## Strain along [010] under uniaxial stress needed to reach a target effective electron mass for ZrHfTi2O8 (P2)

At which strain along [010] under uniaxial stress does the effective electron mass of ZrHfTi2O8 (P2) reach 2.298 mₑ, within 0.010 mₑ? Calculations with r2SCAN in VASP 6.6.1 answer this. At settings other than 0, +0.5, +1 and +1.5 %, no runs can be done.

A first calculation at +1 % returns 2.199 mₑ. That is too low, and one run does not show which way to go, so a second run follows at +1.5 %. It gives 2.112 mₑ.

Drawing a straight line through the last two points puts the target near +0.43 %, so +0.5 % comes next and gives 2.301 mₑ. This falls within the tolerance, so the search for 2.298 mₑ ends with three runs.